### Pressure as a control parameter for the band gap of TiO2 (I4_1/amd)

The band gap of TiO2 (I4_1/amd) was calculated with SIESTA at the PBE level for several values of the pressure, until a value of 2.03 eV was reached within 0.01 eV. Only the settings 0, 3, 6, 9 and 12 GPa could be sampled in the calculations.

A first run at 3 GPa gave 2.05 eV. The value was too high. To establish the direction of the change, a further run was carried out at 6 GPa, which gave 2.03 eV. The target of 2.03 eV is thus met within the tolerance, and the search was concluded after two runs.